For ZrPtGe (half-Heusler), the strain along [110] under uniaxial stress is varied until the calculated band gap equals 1.03 eV within 0.01 eV. All runs use PW91 in FLEUR. All crystal structures had been relaxed with PBEsol before the present calculations were made. Only the following settings can be evaluated: -3, -2, -1 and 0 %.

A first calculation at 0 % yields 1.25 eV. With the first run at the limit of the range giving too high a value, the remaining settings all lie on one side of it. Of these, -1 % is taken next. The result is 1.18 eV. Using a linear estimate from the last two runs, the target lies at about -3.1 %. The nearest available setting, -3 %, gives 1.03 eV. This is within the tolerance of the target, and the search ends.

For reference, the complete set of runs is tabulated below in the sequence in which they were carried out.

| strain (%) | band gap (eV) |
|---|---|
| 0 | 1.25 |
| -1 | 1.18 |
| -3 | 1.03 |